Selecting a crystal with a target ionisation energy from films that contain silicon

The aim is to identify, among 12 films that contain silicon, one with an ionisation energy of 4.946 eV within 0.100 eV, and to this end the candidates are calculated one at a time with PBE+D3(BJ) in CP2K. The crystal structures used in these calculations had previously been relaxed with PBEsol.

Earlier calculations have already provided the band gap for every candidate, and these values are collected below.

```
candidate          crystal structure             film  band gap (eV)
ZnSiP2(11-20)                   P3m1            3.7 Å          1.577
Si3N4(0001)                   P6_3/m            7.3 Å          1.948
In2Si2O7(110)                   C2/m           10.4 Å          2.246
Si4Ge2SnC3(11-20)               P3m1            3.5 Å          0.774
Si2GeC(100)                   Pmn2_1            6.6 Å          0.529
NaAlSi(100)                   P4/nmm            4.1 Å          0.412
SnSiO4(100)                      I-4           10.5 Å          2.573
Si2Ge4Sn3C(100)                 Imm2            4.0 Å          0.430
SiGeO4(001)                   P2_1/c            9.4 Å          2.520
SiGe3Sn2(010)                     Cm  8.4 Å, H-capped          1.114
SiC3(11-20)                      R3m            5.6 Å          0.426
MgSiN2(110)                    I-42d            4.9 Å          1.985
```

The choice of candidates is guided by earlier results for films that contain silicon, in which the ionisation energy is mostly higher where the band gap is larger.

For the first candidate, Si2GeC(100), the result is 4.828 eV. The result is too low, so a candidate with a larger band gap is needed, and Si4Ge2SnC3(11-20), at 0.774 eV, gives 4.993 eV. This crystal thus meets the target of 4.946 eV, which concludes the search.